## Matching a target electronic permittivity within a set of crystals that contain nitrogen

Which of 11 crystals that contain nitrogen has an electronic permittivity of 5.27, within 0.10? Candidates are calculated one after another with r2SCAN, run in the unnamed code. Prior to these calculations, all structures had been relaxed with PBE.

The candidates and their minimum direct gap, taken from earlier calculations:

| candidate | minimum direct gap (eV) |
|---|---|
| Sc3AlGa2N6 (Cm) | 2.86 |
| YScInN3 (P3m1) | 2.45 |
| GaAlN2 (Cm) | 3.23 |
| Si3Ge3N8 (Imm2) | 2.57 |
| HfSi5N8 (I-4) | 3.88 |
| Sc3In2N5 (C2/m) | 2.07 |
| YGa5N6 (P3m1) | 1.89 |
| Hf3Si3N8 (Imm2) | 1.76 |
| SiGe5N8 (Pm) | 2.71 |
| Si3Ge3N8 (P-6) | 3.48 |
| ScGa2N3 (P6_3mc) | 2.47 |

Among crystals that contain nitrogen, a larger minimum direct gap has mostly gone with a lower electronic permittivity in earlier results. The choice is guided by this. For ScGa2N3, taken first, the electronic permittivity is 5.95. To bring the result down, Sc3AlGa2N6 is calculated next, with a larger minimum direct gap of 2.86 eV. It gives 5.85. The result is too high, so a crystal with a larger minimum direct gap is taken next: GaAlN2, with 3.23 eV. It gives 4.84. No crystal was found after three runs. A minimum direct gap between 2.86 eV and 3.23 eV is indicated by the results and by the rule that guided the search. No untried candidate lies in this interval. The nearest value obtained was 4.84, for GaAlN2.